**Candidate search for a given band gap among crystals of space group R3**

Which of 15 crystals of space group R3 has a band gap of 3.026 eV, within 0.100 eV? The band gap is calculated with LDA in FLEUR for one candidate at a time. Before these calculations, all structures had been relaxed with r2SCAN. Known mean atomic mass for all candidates:

<table>
<tr><th>candidate</th><th>mean atomic mass (u)</th></tr>
<tr><td>ScAlGa2O6</td><td>30.7</td></tr>
<tr><td>ScInBi2O6</td><td>67.4</td></tr>
<tr><td>ZnCdGe2O6</td><td>41.9</td></tr>
<tr><td>Zn2GeSnO6</td><td>41.8</td></tr>
<tr><td>Ni4Si3Ge</td><td>49.0</td></tr>
<tr><td>GaCuSiSnO6</td><td>37.6</td></tr>
<tr><td>TaWMoP3</td><td>92.3</td></tr>
<tr><td>ScGaIn2O6</td><td>44.0</td></tr>
<tr><td>TaWMoAs3</td><td>114.3</td></tr>
<tr><td>GaCuSn2O6</td><td>46.7</td></tr>
<tr><td>Nb2V3WC3</td><td>62.1</td></tr>
<tr><td>AlGa5N6</td><td>38.3</td></tr>
<tr><td>MgCdSiGeO6</td><td>33.3</td></tr>
<tr><td>HfZn2SnO6</td><td>52.4</td></tr>
<tr><td>ScGa3O6</td><td>35.0</td></tr>
</table>

For crystals of space group R3, earlier results indicate that band gaps mostly fall as mean atomic masses rise. Candidates are chosen accordingly.

First candidate: GaCuSn2O6. Its band gap is 0.000 eV.

Below target. ScAlGa2O6, whose mean atomic mass is lower at 30.7 u, gives 3.659 eV.

From a straight line through the last two points, the target corresponds to a mean atomic mass of about 33.5 u. MgCdSiGeO6, at 33.3 u, comes nearest among those left and yields 3.077 eV.

This crystal matches the target of 3.026 eV. The search ends after three runs.